The question is at which pressure the minimum direct gap of Zr3HfO8 (R-3m) comes to 3.778 eV, within 0.010 eV. The runs use PBEsol in Quantum ESPRESSO. Runs are possible only at 0, 5, 10 and 20 GPa.

Start at 0 GPa. The run gives 3.718 eV.

The value from the first run is too low. That run used an extreme setting, so only one direction is left. We take 10 GPa next. The result is 3.839 eV.

A straight line through the last two runs reaches the target at about 5.0 GPa. The nearest available setting is 5 GPa. It gives 3.781 eV.

This is within the tolerance. The search ends.